We want to find the biaxial strain in the (001) plane at which the minimum direct gap of SnO2 (rutile) comes to 2.599 eV, to within 0.008 eV, and use HSE03 calculations in VASP for this purpose. These calculations start from structures relaxed with PBEsol, not with the method used for the properties themselves. The calculations can only be run at the following settings: -1.5, -1, -0.5 and 0 %.

A first calculation at 0 % yields 2.493 eV. Since the first run, made at the end of the range, gave a value that was too low, every setting that could raise it lies on the same side. We take -0.5 % next and find 2.543 eV. A linear estimate based on the last two runs places the target at roughly -1.06 %. At -1 %, the closest setting we can use, the result is 2.596 eV. This result is close enough to the target of 2.599 eV, and the search stops after three runs.